Finding a given band gap among crystals that contain sulfur

Which of 8 crystals that contain sulfur has a band gap of 3.5 eV, within 0.1 eV? The band gap is calculated with PBEsol0 in PySCF, one candidate at a time. Structure relaxation was done separately, with r2SCAN.

The mean atomic mass is known for every candidate. It is given below:

```
candidate     structure  mean atomic mass (u)
ZnS            wurtzite                    49
Pb3Se2S           P-3m1                   135
BaS           rock salt                    85
MgS           rock salt                    28
Cd3TeSeS           P3m1                    96
Rb2S       antifluorite                    68
Cd2SeS           P4/mmm                    84
CdS            wurtzite                    72
```

Among crystals that contain sulfur, those with a higher mean atomic mass mostly have a smaller band gap. We use this trend to choose the next candidate.

We start with ZnS, which gives 3.8 eV.

Since the result is too high, the next choice is Rb2S, with a higher mean atomic mass of 68 u. The calculation gives 3.6 eV.

Its result meets the target of 3.5 eV. This crystal is the answer.